The pressure at which the mean nearest-neighbour distance of Ge2SbS2I3 (Cmcm) reaches 2.744 Å, within 0.001 Å, is sought here by calculations with rev-vdW-DF2 in VASP. The settings considered here are restricted to 0, 0.5, 1 and 2 GPa.

Starting at 0 GPa, the calculation gives 2.754 Å.

It is known that pressure usually brings the atoms closer together. With the current value too high, the calculation was therefore repeated at 0.5 GPa, which yielded 2.749 Å.

A linear estimate from the last two runs places the target near 1.00 GPa. The closest setting available is 1 GPa, and it yields 2.744 Å.

This lies within the tolerance, and the search was concluded after three runs.